To find a crystal among 11 crystals that contain magnesium with an effective electron mass of 0.33 mₑ (within 0.02 mₑ), candidates were calculated one after another at the PBE level using VASP. Table entries below give the minimum direct gap of each candidate as known from earlier calculations.

| candidate | structure | minimum direct gap (eV) |
|---|---|---|
| MgPb2Br6 | P-3m1 | 2.88 |
| Mg2HgTe3 | Imm2 | 1.11 |
| Mg2SiSnN4 | I-4 | 2.32 |
| Mg8Te3Se2S3 | Pm | 1.72 |
| NaMgF3 | cubic perovskite | 6.38 |
| Mg2Zn4SeS5 | P3m1 | 1.77 |
| MgCN2 | R-3m | 4.64 |
| Mg2Zn2SeS3 | Amm2 | 2.10 |
| Mg6SeS5 | P3m1 | 2.69 |
| Mg5Te2S3 | I-4m2 | 2.01 |
| MgZn3Te4 | Pmm2 | 1.28 |

Since earlier results for crystals that contain magnesium show that a larger minimum direct gap mostly goes with a larger effective electron mass, the candidates are chosen with this in mind.

1. The first candidate is MgPb2Br6, with a calculated effective electron mass of 0.55 mₑ.
2. With the result above the target, we turned to MgZn3Te4, whose minimum direct gap of 1.28 eV is smaller, and found 0.10 mₑ.
3. On a linear estimate from the two most recent results, the target corresponds to a minimum direct gap near 2.10 eV. The closest remaining candidate is Mg2Zn2SeS3, at 2.10 eV. Its result is 0.20 mₑ.
4. A linear estimate from the last two results places the target near a minimum direct gap of 3.17 eV. The closest remaining candidate is Mg6SeS5, with 2.69 eV. It gives 0.25 mₑ.

The search therefore concludes without finding a suitable crystal. According to the guiding rule and the values obtained so far, the minimum direct gap of the wanted crystal should lie between 2.69 eV and 2.88 eV, but every untried candidate lies outside this window. The nearest value, 0.25 mₑ, was found for Mg6SeS5.